Screening crystals with the half-Heusler structure by minimum optical phonon frequency

I searched 9 crystals with the half-Heusler structure for a minimum optical phonon frequency of 111.2 cm⁻¹, allowing 4.0 cm⁻¹. The calculations were made with PBEsol in GPAW, one candidate after another. From earlier calculations, the bulk modulus of every candidate is already known. The values are as follows.

| candidate | bulk modulus (GPa) |
|---|---|
| ZnCuP | 110.39 |
| ScCuSn | 95.40 |
| ZrNiGe | 152.93 |
| HfNiGe | 159.43 |
| TaCoSn | 181.91 |
| TiNiGe | 162.61 |
| TiCoBi | 140.03 |
| VWSi | 163.37 |
| LiCdBi | 37.90 |

Among crystals with the half-Heusler structure, a higher bulk modulus has mostly gone together with a higher minimum optical phonon frequency in earlier results, and this guided the search.

For VWSi, the first candidate, the result was 215.4 cm⁻¹.

That is too high, so I took a crystal with a lower bulk modulus next: LiCdBi, with a bulk modulus of 37.90 GPa. It gave 112.3 cm⁻¹.

That result identifies the crystal I was looking for, and no further candidates were examined.